This section looks for the biaxial strain in the (111) plane that gives MnPtSn (half-Heusler) a maximum atomic spin moment of 3.66 μB, within 0.01 μB. All runs use PBE in FLEUR. Before these calculations, all structures were relaxed with PBEsol. Calculations are available only at -2, -1, 0, +1 and +2 %.

The first run is at -1 %. It gives 3.61 μB.

The target is higher than this. To learn which way to go, a second run is made at +1 %. It yields 3.66 μB.

The target of 3.66 μB is reached within the tolerance. The search ends after two runs.